Adjusting share of Ta replaced by Nb to obtain a given transverse speed of sound for TaB2 (P6/mmm)

The question is at which share of Ta replaced by Nb the transverse speed of sound of TaB2 (P6/mmm) reaches 5.1 km/s, within 0.1 km/s. I answer it with PET-OMAD-S calculations in UPET. I can run the calculations only at the following settings: 0, 33.3, 66.7 and 100 %.

I start at 66.7 %. The result is 4.6 km/s. Too low so far. Since a single point does not tell me the direction, I run at 100 % as well and obtain 5.1 km/s. With this the target is met, and I close the search after two runs.